The aim is to identify which of 10 crystals of space group P6_3/mmc that contain silicon has a density of states near the Fermi level of 0.74 states/eV per atom, to within 0.01 states/eV per atom. The density of states near the Fermi level is calculated with r2SCAN in GPAW, one candidate at a time.

The following table lists the volume per atom of the candidates, taken from earlier calculations.

| candidate | volume per atom (Å³) |
|---|---|
| CoPtSi | 12.4 |
| Pt2Si | 15.1 |
| Ru2Si | 13.2 |
| CoPdSi | 12.3 |
| Zr2InSi | 22.4 |
| Ir2Si | 13.6 |
| Pd2Si | 14.2 |
| InSiB | 17.4 |
| Ni2Si | 10.7 |
| Co2Si | 10.4 |

Among crystals of space group P6_3/mmc that contain silicon, a larger volume per atom has generally been found to accompany a lower density of states near the Fermi level in earlier results. The selection of candidates is guided accordingly. The first candidate is CoPdSi, with a density of states near the Fermi level of 0.60 states/eV per atom. To raise the result, a candidate with a smaller volume per atom is selected, namely Ni2Si (10.7 Å³). It yields 0.54 states/eV per atom. The value obtained for Ni2Si moved in the wrong direction, indicating that the volume per atom is not all that governs the result. Since the result falls short of the target, the next candidate is chosen with a smaller volume per atom. This is Co2Si, with a volume per atom of 10.4 Å³, and its calculation yields 0.74 states/eV per atom. With this result, the crystal sought has been found, the target of 0.74 states/eV per atom having been met after three runs.